Tuning the strain along [001] under uniaxial stress to reach a chosen uniaxial stress for AlCuS2 (I-42d)

The exercise asked at which strain along [001] under uniaxial stress the uniaxial stress of AlCuS2 (I-42d) reached -0.6 GPa, within 0.1 GPa. Calculations with PET-OMat-S+D3(BJ) in UPET were used to answer it. The available settings were -2, -1, +1 and +2 %, and no calculations were made between or beyond them.

We began at +1 % and obtained 0.6 GPa.

Given a value that was too high, and given that more stretching needs more tensile stress, the search moved to -1 %. The calculation returned -0.6 GPa. The result was close enough to -0.6 GPa, within the tolerance, and the search stopped here.